## Target film height of ZrHfTaS6 (single layer) reached through the biaxial strain in its plane

Calculations with r2SCAN in VASP are used to find the biaxial strain in its plane at which ZrHfTaS6 (single layer) has a film height of 2.89 Å, to within 0.01 Å. Calculations are available for -1.2, 0, +1.2 and +2.4 % only.

The first calculation, at -1.2 %, results in 3.01 Å.

A value that is too high was obtained in the first run, which used the extreme setting. Only one side is therefore left, and +1.2 % is run next, giving 2.93 Å.

From the last two runs, a straight line suggests about +2.4 %. The closest setting available is +2.4 %, which yields 2.89 Å.

The target of 2.89 Å is met within the tolerance, and the search is stopped.